# Finding the biaxial strain in the (001) plane at which LiPtSi (half-Heusler) reaches a chosen minimum optical phonon frequency

This part asks at which biaxial strain in the (001) plane the minimum optical phonon frequency of LiPtSi (half-Heusler) comes to 240 cm⁻¹, with a tolerance of 1 cm⁻¹. To answer this, calculations were run with MACE-MPA-0 in MACE. Calculations can only be carried out at the following settings: 0, +1, +2 and +3 %.

The first run, at +3 %, gives 221 cm⁻¹. Since the first result was too low and it came from the setting at the very end of the range, the search had to move in the only direction left. This led to +2 %, which gave 227 cm⁻¹. A linear estimate from the last two runs gives about −0.2 %. The next run is therefore made at 0 %, the nearest available setting, and gives 239 cm⁻¹. This meets the target of 240 cm⁻¹ within the tolerance, and the search ends.

For reference, the runs described so far are summarised below in the order in which they were done.

| strain (%) | min. optical phonon at Γ (cm⁻¹) |
|---|---|
| 3 | 221 |
| 2 | 227 |
| 0 | 239 |